# Tuning the strain normal to the plane of W (bcc) by biaxial strain in the (001) plane

The question for W (bcc) is which biaxial strain in the (001) plane puts its strain normal to the plane at -1.480 %, allowing 0.200 % either way. We find out with PBE calculations in CP2K. The settings available for the runs were -2, -1, +1 and +2 %, and no others.

The search begins at -2 %, with a result of 1.705 %. The value so far is too high. Since a crystal that is stretched in a plane usually gets thinner across it, the next setting should lie on the side that corrects this, so we try -1 %, which gives 0.836 %. The straight line through the last two points meets the target at roughly +1.7 %. At +2 %, the closest available setting, the result is -1.516 %. Since the result now agrees with the target within the tolerance, no further runs are needed.

The runs discussed so far are summarised below in the order in which they were performed.

| strain (%) | normal strain (%) |
|---|---|
| -2 | 1.705 |
| -1 | 0.836 |
| 2 | -1.516 |